# Screening crystals that contain hafnium for a given elastic constant C12

Among 12 crystals that contain hafnium, a crystal with an elastic constant C12 of 78 GPa is sought, with a tolerance of 3 GPa. Each candidate is calculated in turn, using PET-MAD-S 1.6 in UPET.

For each candidate, the mean nearest-neighbour distance is available from earlier calculations. The table that follows gives these values.

```
candidate	mean nearest-neighbour distance (Å)
HfNbSi (P3m1)	2.5717
ZrHf2C2N (P3m1)	2.2920
HfTi3CN3 (R3m)	2.1544
Zr3HfN4 (R-3m)	2.2759
Hf3W2C5 (I-4m2)	2.0799
Hf4PdPt3Ge4 (P-43m)	2.6420
HfTaV4 (R-3m)	2.6620
HfBeAg2S4 (I-42m)	2.2722
Hf2Mo2C3 (R3m)	2.1850
HfTi2Nb2N5 (R-3m)	2.1625
ZrHf4N5 (I4/mmm)	2.2522
Hf2GeN4 (I-42d)	1.9177
```

Within crystals that contain hafnium, earlier results show a trend. Those whose mean nearest-neighbour distance is larger mostly have an elastic constant C12 that is lower. This trend guides which candidate is taken next. The first candidate, HfTi2Nb2N5, gives 135 GPa. Since the result lies above the target, a crystal with a larger mean nearest-neighbour distance is taken next: HfNbSi, at 2.5717 Å, which gives 76 GPa. This value is within the tolerance. The search thus ends after two runs with this crystal.